For ZnCu2GeSe4 (I-42m), the biaxial strain in the (001) plane is varied until the calculated band gap equals 0.22 eV within 0.01 eV. All runs use LAK in VASP 6.6.1. The atomic positions and cell shapes were optimized in advance with another method, PBEsol. Calculations are available only at the settings 0, +1, +2 and +3 %.

Starting at +1 %, the calculation produces 0.34 eV. The first result exceeds the target. To learn which way the value changes, a second run is made at +2 %, and it yields 0.30 eV. The last step went in the right direction but not far enough, so the next run is made further on, at +3 %. It gives 0.21 eV. The result at +3 %, 0.21 eV, agrees with 0.22 eV within the tolerance, and the search stops after three runs. Between the runs, an interpolated estimate gives about +2.89 % as the setting for exactly 0.22 eV.

The table below lists all runs described above, in the order in which they were carried out.

| strain (%) | band gap (eV) |
|---|---|
| 1 | 0.34 |
| 2 | 0.30 |
| 3 | 0.21 |